Calculations with PBE, run in GPAW, can tell us at which pressure the density of NaAgS (Pnma) comes to 4.74 g/cm³, within a tolerance of 0.06 g/cm³. The calculations can only be carried out at a fixed set of settings, namely 0, 2, 4 and 8 GPa.

The search opens at 0 GPa, with a result of 3.71 g/cm³. The value so far is too low. Since pressure raises the density, the next setting to try is 4 GPa, on the side this points to. It gives 4.93 g/cm³. Since the runs at 0 GPa and 4 GPa bracket the target, we try 2 GPa, which lies between them, and get 4.77 g/cm³. This result is within the tolerance, which brings the search to an end.